The aim is to identify, among 10 crystals that contain oxygen, a crystal with a bulk modulus within 6.00 GPa of 29.36 GPa. The bulk modulus is obtained with PBEsol in VASP for a single candidate at a time. The table below gives, for each candidate, the volume per atom obtained in earlier calculations.

```
candidate           volume per atom (Å³)
Mg4TiSiO8 (F-43m)                   10.0
Ba2TaGaO6 (P4/mmm)                  13.2
HfGeO4 (I-4m2)                      12.2
Rb2NiO2 (I4/mmm)                    22.1
BaBiAsO6 (P312)                     15.4
MgHfB2O6 (R-3)                       9.7
V2ZnCdO7 (C2)                       12.9
GeO2 (rutile)                        9.4
Sc2SeO2 (I4/mmm)                    14.5
Na3AgO (Pm-3m)                      19.4
```

Earlier results for crystals that contain oxygen show that those with a larger volume per atom mostly have a lower bulk modulus. This guides the choice of candidates.

For HfGeO4, the first candidate, the calculation yields 187.68 GPa. The value lies above the target. The search therefore turns to Na3AgO, whose volume per atom of 19.4 Å³ is larger, and obtains 30.98 GPa. This value agrees with the target of 29.36 GPa within the tolerance, so this crystal is the one sought.